Calculations with r2SCAN in VASP are used to find the biaxial strain in the (100) plane at which the density of AlCu3Ag4 (Pmm2) comes to 8.784 g/cm³, within 0.010 g/cm³. The available runs cover 0, +1, +2 and +3 % and nothing in between.

We start at 0 % and obtain 9.053 g/cm³.

So far the result is too high, and stretching a crystal usually lowers its density. That points the search toward +2 %, where the value becomes 8.879 g/cm³.

Treating the change between the last two runs as linear, we expect the target near +3.1 %. The run at +3 %, the nearest available, gives 8.783 g/cm³.

The value meets the target of 8.784 g/cm³ within the tolerance. The search is complete after three runs.